Thickness of a hydrogen-capped film with (0001) faces needed for a chosen minimum direct gap in C (P6_3/mmc)

For C (P6_3/mmc), we look for the thickness of a hydrogen-capped film with (0001) faces that brings the minimum direct gap to 2.65 eV, to within 0.02 eV, using LAK calculations in VASP 6.6.1. The geometries come from an earlier relaxation with PBEsol. For this, the options are 6.2, 10.4, 14.6 and 18.7 Å, with nothing outside that list.

First up is 10.4 Å, giving 2.85 eV. The value is too high so far. One run is not enough to tell which direction helps, so we try 6.2 Å next, which gives 3.03 eV. Wrong direction. The next run goes to the other side, to 14.6 Å, and gives 2.73 eV. Since the last step helped but fell short, we continue to 18.7 Å. The result is 2.66 eV. That is within tolerance of the target, so the search stops here after four runs.